Which of 11 films that contain scandium has an ionisation energy of 4.15 eV, within 0.09 eV? Candidates were calculated one at a time with PBEsol in Quantum ESPRESSO 7.5. The table below lists the band gap of each candidate, taken from earlier calculations.

| candidate | crystal structure | film | band gap (eV) |
|---|---|---|---|
| Sc5InN6(100) | C2/m | 14.3 Å | 0.150 |
| Ba9Sc2GaN9(0001) | – | 8 Å, Sc at the surface | 0.376 |
| Sc3AlInN5(010) | Cm | 6.7 Å | 1.588 |
| Sc2InN3(010) | Immm | 4.5 Å | 1.429 |
| Sc2GaInO6(10-10) | P-3m1 | 11.7 Å | 2.018 |
| ScInSeS(11-20) | – | 7 Å, Se at the surface | 0.998 |
| ScTaO4(110) | I4_1md | 4.8 Å | 4.342 |
| Sc3In2N5(010) | Immm | 4.5 Å | 1.445 |
| Sc2Al2InN5(100) | C2/m | 8.8 Å | 0.267 |
| ScInS2(11-20) | – | 7 Å, S at the surface | 0.994 |
| LaScO3(100) | Pnma | 11.5 Å | 3.605 |

Among films that contain scandium, earlier results had shown that the ionisation energy was mostly higher where the band gap was larger. The candidates were picked with this in mind.

1. The search began with Ba9Sc2GaN9(0001), which gave 2.42 eV.
2. The result was too low. Next came Sc2GaInO6(10-10), with a larger band gap of 2.018 eV, which gave 5.41 eV.
3. A straight line through the last two results put the target at a band gap of about 1.326 eV. Of the candidates left, Sc2InN3(010) came nearest, at 1.429 eV, and gave 4.18 eV.

The crystal sought had been found, after three runs.